Target: an ionisation energy of 8.83 eV ± 0.30 eV, sought among 15 films that contain fluorine. Each candidate is a separate r2SCAN calculation in VASP. For each candidate, the mean nearest-neighbour distance is already known from earlier calculations and is given here.

```
candidate      crystal structure    film  mean nearest-neighbour distance (Å)
LuF3(11-20)                P-3m1   3.9 Å                                2.143
RbAsF6(11-20)                R-3   3.8 Å                                1.885
NaBiF6(001)                Fm-3m  13.0 Å                                2.034
PbClF(11-20)            P6_3/mmc   6.4 Å                                2.524
LuOF(0001)                  R-3m  12.4 Å                                2.261
NaBF4(001)                  Cmcm  10.4 Å                                1.548
CsKF2(110)                P4/mmm   5.7 Å                                2.698
CsSbF6(11-20)                R-3  11.3 Å                                2.045
Rb2SiF6(110)               Fm-3m   8.9 Å                                1.968
ZnF2(110)                 rutile   6.8 Å                                1.967
BaSrF4(100)               P4/nmm   6.3 Å                                2.520
NaMgF3(001)                 Pnma   5.3 Å                                1.985
BaCdSbF(100)              P4/nmm   6.8 Å                                2.696
BaCdAsF(100)              P4/nmm   8.8 Å                                2.618
CdF2(111)               fluorite   9.3 Å                                2.341
```

For films that contain fluorine, earlier results link a larger mean nearest-neighbour distance to a lower ionisation energy in most cases, so candidates were chosen with this in mind.

The search begins with NaMgF3(001), whose ionisation energy comes out at 8.18 eV. With the result too low, the next choice is RbAsF6(11-20), which has a smaller mean nearest-neighbour distance (1.885 Å). The calculation gives 9.69 eV. On a linear estimate the target corresponds to a mean nearest-neighbour distance of about 1.942 Å. Among those left, ZnF2(110) lies closest with 1.967 Å. Its result is 8.70 eV. The search ends with this crystal, whose result is within the tolerance.